# Search over biaxial strain in the (0001) plane for a target mean nearest-neighbour distance in In6Au2Sn (P-3m1)

This section follows a search for the biaxial strain in the (0001) plane that brings the mean nearest-neighbour distance of In6Au2Sn (P-3m1) to 2.8494 Å, with a tolerance of 0.0008 Å, based on PBEsol runs in VASP. Runs are available at -2.4, -1.2, 0, +1.2 and +2.4 % and at no other settings, which means the setting in question can only be one of these.

Starting at 0 %, the calculation gives 2.8651 Å. It is known that stretching a crystal usually moves its atoms apart. With the current value too high, this pointed the search toward −1.2 %, and the run there gave 2.8643 Å. Continuing in the same direction, the next run at −2.4 % gives 2.8495 Å. That is close enough to 2.8494 Å to fall within the tolerance, and no further runs were needed.